We ask which of 10 single layers has an ionisation energy of 6.278 eV, within 0.080 eV, and calculate the ionisation energy one candidate at a time with HSE03 in VASP 6.6.1. We take the crystal structures as relaxed with rev-vdW-DF2 and do not relax them again. From earlier calculations, the band gap of each candidate is known:

```
candidate  band gap (eV)
GeSe                1.44
Pb2TeSe             1.20
ZrSn2Se6            0.77
Sc2Ge2S5            1.35
Ge2TeSe             0.80
GeBi2Te4            1.27
BN                  5.42
CrCl3               3.74
Sn2SeS              1.34
Sn2TeSe             0.58
```

Earlier results for single layers show that those with a larger band gap mostly have a higher ionisation energy. This guides the choice of candidates.

Our first calculation, on Pb2TeSe, returns 4.591 eV.

The value falls short, so we move to CrCl3, with a larger band gap of 3.74 eV. It returns 8.282 eV.

Too high. The next candidate, Sc2Ge2S5, has a smaller band gap (1.35 eV) and yields 6.222 eV.

This crystal is the one the search looks for, so it ends here.